Which of the crystals that contain scandium has the wanted formation energy

The aim is to find, among 10 crystals that contain scandium, one whose formation energy is -0.39 eV/atom within 0.09 eV/atom. Candidates are done one at a time, with optPBE-vdW in VASP 6.6.1.

The mean atomic mass of each candidate is already known:

```
candidate   structure  mean atomic mass (u)
Y3ScS4          Pm-3m                 54.99
LaScAu2O4        C2/m                 80.23
ScGe2SbTe5       P3m1                105.55
ScGe2BiTe5        R3m                115.24
Sc2TeSe2          R3m                 75.09
Ba2ScBiO6         R-3                 62.46
Sr2ScBiO6         R-3                 52.52
ScGe2BiSe5        R3m                 88.23
ScMn3S4          R-3m                 42.25
ScZr3S4         Pm-3m                 55.86
```

Earlier results on crystals that contain scandium give a trend. Where the mean atomic mass is higher, the formation energy is mostly higher. The choice of candidate follows it.

1. The first calculation, for Ba2ScBiO6, gives -2.68 eV/atom.
2. The value is too low. So the next pick is ScGe2BiTe5, whose mean atomic mass is higher, at 115.24 u. It gives -0.44 eV/atom.

Its value meets the target of -0.39 eV/atom. This is the crystal that was looked for.